The task is to find which of 10 point defects in crystals that contain tantalum has a maximum gap near the Fermi level of 1.18 eV, within 0.10 eV. The maximum gap near the Fermi level is calculated for one candidate at a time with PBE in Quantum ESPRESSO. Values of change in volume per atom for each candidate, from earlier calculations, are listed below.

| candidate | crystal structure | defect | change in volume (%) |
|---|---|---|---|
| Ta2Pb2O7 | Fd-3m | N-doped, cell of 44 atoms | -0.114 |
| TaNO | P2_1/c | Mo-doped, cell of 24 atoms | -0.537 |
| TaNbO5 | Pm | Mo-doped, cell of 28 atoms | -0.388 |
| LaTaO4 | P2_1/c | Mo-doped, cell of 24 atoms | -0.397 |
| Ta2O5 | Cmmm | Cl-doped, cell of 28 atoms | 2.985 |
| Ba2LaTaO6 | R-3 | 8.33% N | 0.902 |
| Li2TaNbO6 | R3 | Zn-doped, cell of 40 atoms | 0.809 |
| Li5TaO5 | C2/m | 10% F | 1.441 |
| LaYTa2O8 | P2 | W-doped, cell of 24 atoms | -0.320 |
| LuTaO4 | C2/c | Sr-doped, cell of 24 atoms | 4.597 |

Earlier results show that maximum gaps near the Fermi level of point defects in crystals that contain tantalum mostly rise with their changes in volume per atom. The choice of candidates follows this. First run: Li5TaO5 with 10% F, with a maximum gap near the Fermi level of 3.93 eV. Above target. Next is Mo-doped TaNO, with a smaller change in volume per atom (-0.537 %). Result: 1.21 eV. The target is reached with Mo-doped TaNO (1.21 eV), after two runs.